The question is at which strain along [111] under uniaxial stress the uniaxial stress of Mg2CdAg (Heusler) reaches 1.2 GPa, within 0.2 GPa. Calculations with PBEsol in GPAW 26.7.0 answer it. Only the settings -2, -1, +1 and +2 % are available for runs.

The first run is made at -2 %. It gives -2.7 GPa.

The last result was too low. It follows from physics that more stretching needs more tensile stress. The search accordingly proceeds to -1 %. The run gives -1.2 GPa.

A straight line through the last two runs reaches the target at about +0.6 %. The nearest available setting is +1 %. It gives 1.1 GPa.

This lies within the tolerance. The search ends after three runs.